This search looks for the biaxial strain in the (110) plane that brings the band gap of Al3GaIn2P6 (P-4m2) to 2.059 eV, to within 0.010 eV, using HSE06@PBE in GPAW. The geometry of each crystal came from an earlier relaxation with PBEsol, a method other than the one used for the values here. Because runs can only be performed at -3, -2, -1 and 0 %, the question comes down to choosing among these settings.

At 0 %, the opening run comes out at 2.248 eV. The search began at the edge of the range, where the result turned out too high. That narrowed the options to settings on one side only, and the following run, with -1 %, gives 2.157 eV. A linear estimate from the last two runs points to roughly -2.1 %, so the next run uses the nearest available setting, -2 %, and yields 2.063 eV. This is within the tolerance of the target value, so no further runs are needed.